### NbWMo2S8 (P-6m2): which pressure gave the lattice parameter a we were after

The question was at which pressure the lattice parameter a of NbWMo2S8 (P-6m2) would reach 3.1768 Å, within 0.0007 Å, and we answered it with PBE+D3(BJ) calculations in GPAW. Only the settings 0, 0.5, 1 and 1.5 GPa are admissible for the calculations.

We opened with a run at 0 GPa. It returned 3.1863 Å. Since pressure usually shortens the lattice parameters, and our value was too high, we went to 0.5 GPa next. It came out at 3.1815 Å. Joining the last two results with a straight line pointed to about 0.99 GPa for the target. The run at 1 GPa, the nearest available setting, gave 3.1768 Å. This was close enough to 3.1768 Å, so no further runs were needed.